The task was to find which of 12 crystals of space group P6_3 had a band gap of 6.173 eV, within 0.100 eV. The band gap was calculated with HSE06@PBE in GPAW for one candidate at a time. The crystal structures had been relaxed beforehand with PBE. The table below gives the mean atomic mass of every candidate, which was known beforehand.

| candidate | mean atomic mass (u) |
|---|---|
| LiIO3 | 36.4 |
| KAlGeO4 | 29.0 |
| SiGeO4 | 27.5 |
| RbLiSO4 | 26.9 |
| NaLiSO4 | 18.0 |
| KLiSO4 | 20.3 |
| CsAlSiO4 | 36.0 |
| SiSbAsO7 | 33.7 |
| SnSiO4 | 35.1 |
| LiAgSO4 | 30.1 |
| RbAlSiO4 | 29.2 |
| AlI3O9 | 42.4 |

Earlier results for crystals of space group P6_3 showed that those with a higher mean atomic mass mostly had a smaller band gap, and this guided the choice of candidates.

The search began with NaLiSO4. Its band gap was calculated as 6.575 eV. Because the last result was too high, KLiSO4, with a higher mean atomic mass of 20.3 u, was calculated next and gave 7.096 eV. With KLiSO4, the result moved away from the target although the rule of thumb suggested otherwise, so the mean atomic mass was not the only factor at work. The search continued. With the result too high, we chose RbLiSO4, whose mean atomic mass of 26.9 u was higher. Its calculation gave 7.070 eV. With the result too high, we chose SnSiO4, whose mean atomic mass of 35.1 u was higher. Its calculation gave 4.744 eV. The last two results, joined by a straight line, suggested a mean atomic mass of about 30.1 u. The next run was therefore for LiAgSO4, at 30.1 u, and gave 4.517 eV. LiAgSO4 did not follow the rule of thumb, and its result ended further from the target. The mean atomic mass therefore did not fully decide the outcome, and we carried on. Since the value was too low, the next candidate had a lower mean atomic mass. This was SiGeO4, with a mean atomic mass of 27.5 u, and it gave 6.111 eV. This was the crystal we had been looking for, and the search ended there.